The task is to find the pressure that brings the maximum zone-centre phonon frequency without LO shift of HfO2 (Pnma) to 694.7 cm⁻¹. A deviation of up to 0.7 cm⁻¹ is accepted. We use PBE in VASP. We can compute results at 0, 1.5, 3 and 4.5 GPa, and at no other setting.

First, a run at 0 GPa. It gives 680.6 cm⁻¹. The search started from an extreme setting. That run gave a value that was too low. All remaining settings therefore lie on one side. The next choice was 1.5 GPa, which gave 685.5 cm⁻¹. By a linear estimate from the last two runs, the target lies near 4.3 GPa. The closest setting is 4.5 GPa. Its result is 694.7 cm⁻¹. This matches the target within the tolerance, so the search ends after three runs.